# Worked example: choosing from crystals that contain hydrogen by longitudinal speed of sound

Here we search 12 crystals that contain hydrogen for a longitudinal speed of sound of 6.534 km/s, allowing 0.100 km/s either way. Every calculation is a PBE run in GPAW, made for one candidate before moving on. The table lists the candidates together with their mean atomic masses, which are already known.

| candidate | structure | mean atomic mass (u) |
|---|---|---|
| RbKH2 | R-3m | 31.6 |
| LiScCoH5 | P4/nmm | 14.5 |
| NbH2 | fluorite | 31.6 |
| Ba2SrAl3Ge3H3 | R3 | 55.3 |
| LuTi3H8 | Pm-3m | 27.2 |
| KNaH2 | P4/mmm | 16.0 |
| CaMgH4 | P2_1/m | 11.4 |
| Sr2AsH | P4/mmm | 62.8 |
| BaScGeH | P-6m2 | 64.0 |
| KNa3H4 | Pm-3m | 14.0 |
| LaH2 | fluorite | 47.0 |
| CrH2 | fluorite | 18.0 |

We are guided by earlier results for crystals that contain hydrogen: within this group, a higher mean atomic mass mostly goes with a lower longitudinal speed of sound.

We begin with KNa3H4, and its longitudinal speed of sound is found to be 5.388 km/s. To bring the value up, we move to CaMgH4, whose mean atomic mass of 11.4 u is lower. Its result is 6.570 km/s. This crystal is therefore the one we wanted, found after two runs.